The question is which of 14 crystals that contain indium has a transverse speed of sound of 2.36 km/s, within 0.10 km/s. We calculate the transverse speed of sound one candidate at a time, with PBEsol in VASP 6.6.1.

The table below gives the mean nearest-neighbour distance of the candidates, as found in earlier calculations.

<table>
<tr><th>candidate</th><th>structure</th><th>mean nearest-neighbour distance (Å)</th></tr>
<tr><td>Lu2InN3</td><td>P-3m1</td><td>2.34</td></tr>
<tr><td>ScInN2</td><td>P-4m2</td><td>2.11</td></tr>
<tr><td>Y3InN4</td><td>Cmmm</td><td>2.38</td></tr>
<tr><td>Al2In2Sb3As</td><td>Cmm2</td><td>2.62</td></tr>
<tr><td>Al2GaInSb4</td><td>P-42m</td><td>2.68</td></tr>
<tr><td>In2BrCl</td><td>R-3m</td><td>3.16</td></tr>
<tr><td>K2NaInF6</td><td>Fm-3m</td><td>2.28</td></tr>
<tr><td>YSc2InN4</td><td>Pmmm</td><td>2.29</td></tr>
<tr><td>ScInN2</td><td>P4/mmm</td><td>2.28</td></tr>
<tr><td>Sc5InN6</td><td>P-3m1</td><td>2.24</td></tr>
<tr><td>InAs</td><td>wurtzite</td><td>2.64</td></tr>
<tr><td>In2Se2S</td><td>Cm</td><td>2.54</td></tr>
<tr><td>GaInAsP</td><td>R3m</td><td>2.47</td></tr>
<tr><td>In2S3</td><td>Imm2</td><td>2.44</td></tr>
</table>

In earlier results for crystals that contain indium, the mean nearest-neighbour distance and the transverse speed of sound mostly move in opposite directions: a larger mean nearest-neighbour distance tends to come with a lower transverse speed of sound. This informs which candidate we take.

We start with ScInN2 (P-4m2), which gives 2.90 km/s. We are above the target, so we move to a larger mean nearest-neighbour distance and take Sc5InN6 (2.24 Å). The result is 5.28 km/s. Sc5InN6 did not behave as the rule of thumb predicts, since its result moved away from the target. So the mean nearest-neighbour distance is not everything, and we continue. We are above the target, so we move to a larger mean nearest-neighbour distance and take InAs (2.64 Å). The result is 2.15 km/s. A straight line through the last two results puts the target at a mean nearest-neighbour distance of about 2.61 Å. Of the remaining candidates, Al2In2Sb3As comes nearest (2.62 Å), and it gives 2.27 km/s. That matches the target of 2.36 km/s, so this crystal is the one sought.